### Finding a target formation energy among crystals that contain scandium

Target: a formation energy of -3.25 eV/atom, within 0.10 eV/atom, among 16 crystals that contain scandium. Calculations are r2SCAN in GPAW 26.7.0, one candidate per run. From earlier calculations I already have the mean nearest-neighbour distance of each candidate:

| candidate | structure | mean nearest-neighbour distance (Å) |
|---|---|---|
| LuScAl2O6 | Fm-3m | 1.9720 |
| Sc2AlInN4 | Cmmm | 2.1731 |
| KScNb2O6 | I-42m | 2.1026 |
| ScS | rock salt | 2.6054 |
| LuScAl2Se6 | P2_1/c | 2.4989 |
| ScInN2 | P4/mmm | 2.2856 |
| YScInN3 | Imm2 | 2.2979 |
| Ba2ScTaO6 | Amm2 | 2.1510 |
| Sc2TiPbO6 | R32 | 1.9698 |
| LiScS2 | P3m1 | 2.4512 |
| ScNbPb2O6 | Pmm2 | 2.0265 |
| Y3ScS4 | Pm-3m | 2.7299 |
| ScAgSn | half-Heusler | 2.8061 |
| ScAlIn2N4 | I-4m2 | 2.1433 |
| ScFeCo | Imma | 2.5864 |
| ScTlF4 | P4/mmm | 2.1836 |

Earlier results for crystals that contain scandium show that those with a larger mean nearest-neighbour distance mostly have a higher formation energy. I use this to choose the next candidate.

First run: KScNb2O6, with a formation energy of -2.78 eV/atom.

Too high. I moved to LuScAl2O6, whose mean nearest-neighbour distance is smaller (1.9720 Å), and got -3.24 eV/atom.

Good enough: this crystal meets the target, and it took two runs.